We search 12 crystals of three elements for one whose maximum zone-centre phonon frequency without LO shift equals 1053.1 cm⁻¹ within 30.0 cm⁻¹. Each candidate in turn gets a calculation with LDA in CP2K.

Earlier calculations provide the following values of the volume per atom for the candidates.

```
candidate         structure  volume per atom (Å³)
Si2N2O               Cmc2_1                  11.6
Ca2SbI                 R-3m                  32.1
ScInN2                 R-3m                  11.6
Al4P3N                 Amm2                  17.1
SnPbSe2              P4/nmm                  26.3
TiSnN2                 R-3m                  11.8
KCuH3      cubic perovskite                   9.4
GeSn2C                P-4m2                  20.6
MoAsBr                  R3m                  19.2
Bi3SbSe6                R3m                  26.8
Si2GeC                 P3m1                  14.5
In2Ge2Te5             P-3m1                  28.0
```

The choice follows a trend from earlier results for crystals of three elements: those with a larger volume per atom mostly have a lower maximum zone-centre phonon frequency without LO shift.

Starting with Al4P3N, we find a maximum zone-centre phonon frequency without LO shift of 562.0 cm⁻¹. The result lies below the target. We therefore turn to KCuH3, whose volume per atom of 9.4 Å³ is smaller, and obtain 1062.7 cm⁻¹. The crystal thus fulfils the condition, and the search ends after two runs.